At what biaxial strain in the (0001) plane does the band gap of GaBPN (P3m1) come to 0.351 eV, within a tolerance of 0.020 eV? Calculations with PBE in CP2K 2026.2 are used to find out. Calculations for this entry are available only at 0, +1.2, +2.4 and +3.6 %.

Starting at 0 %, the calculation gives 0.441 eV. Too high at the extreme setting, so the next run moves inward. At +1.2 % the result is 0.381 eV.

The direction is right but the distance too short. At +2.4 %, further along, the value comes out at 0.304 eV. Between the neighbouring settings +1.2 % and +2.4 % the result passes the target of 0.351 eV, but neither of them lands within the tolerance. The best available is +1.2 %, which gives 0.381 eV, and a straight line drawn between the two results meets the target at about +1.7 %.